The search covers 8 crystals of space group I-4m2 for a band gap of 2.631 eV, within 0.090 eV. Each candidate is run separately with DD-RSH-CAM in VASP 6.6.1. The structures were relaxed beforehand with HSE06, a different method.

Each candidate's mean atomic mass is known beforehand and listed below.

| candidate | mean atomic mass (u) |
|---|---|
| Mg2Cd3S5 | 54.6 |
| Sc3Ga5N8 | 37.2 |
| TiGeO4 | 30.7 |
| TaVBi2O8 | 64.8 |
| Mg2Cd3Te5 | 102.4 |
| TiSiO4 | 23.3 |
| Mg2Cd3Se5 | 78.1 |
| TiSnO4 | 38.4 |

The choice is guided by earlier results for crystals of space group I-4m2: a higher mean atomic mass has mostly come with a smaller band gap.

1. First up is TiSiO4, at 5.036 eV.
2. The result is too high. Next comes Mg2Cd3Se5, whose mean atomic mass is higher (78.1 u). It gives 2.994 eV.
3. To come down, the next choice is Mg2Cd3Te5, whose mean atomic mass of 102.4 u is higher. It gives 2.613 eV.

The result meets the target of 2.631 eV, which ends the search with this crystal.